# Strain along [100] under uniaxial stress as a control on the density of ZrTiSe4 (I-4m2)

The aim here is to find the strain along [100] under uniaxial stress at which ZrTiSe4 (I-4m2) attains a density of 5.413 g/cm³, to within 0.002 g/cm³. The density is computed with GFN1-xTB in tblite 0.8.0. Calculations are available only at the following settings: -1.5, 0, +1.5 and +3 %.

Starting at 0 %, the result is 5.406 g/cm³. The current value is too low, and the physics offers a clear guide here: stretching a crystal usually lowers its density. Following this, the search turns to -1.5 %, where the value is 5.412 g/cm³. The value falls within the tolerance, and the search stops here, having used two runs.